Finding the biaxial strain in its plane that gives WMoTe4 (single layer) the wanted electron affinity

We look for the biaxial strain in its plane at which WMoTe4 (single layer) has an electron affinity of 3.781 eV, within 0.010 eV, and run r2SCAN calculations in GPAW to find it. All structures come from a prior relaxation with PBEsol. We can run the calculations only at 0, +0.5, +1 and +2 %.

We begin with 0 %, which gives 3.654 eV. Our first run sits at an extreme setting, and its value comes out too low. Only settings on one side remain, so we try +0.5 % next, which gives 3.716 eV. Fitting a straight line to the last two runs puts the target near +1.02 %. We take +1 %, the closest setting, which yields 3.782 eV. That is within the tolerance, so no further runs are needed.